The task is to find which of 11 crystals of space group Cmcm has a volume per atom of 17.283 Å³, within 1.000 Å³. For this, the volume per atom of one candidate after another is calculated with PBE, using CP2K.

The table below gives the known mean atomic mass of all candidates.

```
candidate	mean atomic mass (u)
WO2	72
ZrCoH3	31
CoPtRuSi6	58
NbGe2	79
K2AgBi	99
ZrPt	143
CaIrS2O	62
InI	121
Y3NbO7	43
MgHf2O5	58
CsCu2Br3	83
```

From earlier results it is known that, for crystals of space group Cmcm, the volume per atom is mostly larger when the mean atomic mass is higher. This rule, which is limited to crystals of space group Cmcm, is followed here. The first candidate is ZrPt, for which a volume per atom of 19.310 Å³ is obtained. The result lies above the target. For this reason InI is taken next, as its mean atomic mass is lower (121 u). A value of 39.685 Å³ is obtained. For InI, the result moved away from the target rather than towards it. It can be seen that mean atomic mass is not the only thing that matters. The search is therefore carried on. A lower mean atomic mass should bring the value down, so CoPtRuSi6 is chosen, with 58 u. Its result is 14.773 Å³. By a linear estimate through the last two points, a mean atomic mass of about 64 u would be needed. Of the candidates not yet calculated, CaIrS2O comes nearest, at 62 u, and its result is 16.647 Å³. The target, 17.283 Å³, is met within the tolerance, so the search ends with this crystal after four runs.